We searched for the pressure that brought the density of HfPtSe4 (P2/m) to 9.267 g/cm³, within 0.070 g/cm³, using PBE+D3(BJ) calculations in VASP. Runs were limited to 0, 2, 4, 6 and 8 GPa, and the answer was sought among these settings only.

We started at 2 GPa, which gave 8.944 g/cm³. So far the value had been too low. It is established that pressure raises the density, so 6 GPa was chosen for the next run, and it gave 9.529 g/cm³. A straight line through the last two runs reached the target at about 4.2 GPa. The nearest available setting was 4 GPa, which gave 9.264 g/cm³. With this result inside the tolerance, the search was complete after three runs.